At which share of Pd replaced by Ni does YAlPd (P-62m) reach a density of 5.49 g/cm³, to within 0.04 g/cm³? This is settled by MACE-MPA-0 calculations run in MACE 0.3.16. We can run at 0, 33.3, 66.7 and 100 %, with nothing in between.

The search starts at 33.3 %, which gives 5.77 g/cm³.

That is too high, and one run does not show which way to move, so a second run goes at 66.7 %. It gives 5.51 g/cm³. This meets the tolerance. Search finished.